The mean nearest-neighbour distance of SiO2 (P6_222) as a function of biaxial strain in the (10-10) plane, with a search for a target value

Here I determine, with PBEsol calculations in VASP 6.6.1, the biaxial strain in the (10-10) plane at which SiO2 (P6_222) has a mean nearest-neighbour distance of 1.6138 Å within 0.0004 Å. My calculations cover -0.75, 0, +0.75 and +1.5 % and nothing else.

I start at 0 %, which gives 1.6169 Å.

So far the result is too high, and stretching a crystal usually moves its atoms apart. I therefore tried -0.75 % next and got 1.6139 Å. With 1.6139 Å at -0.75 %, the search ends after two runs.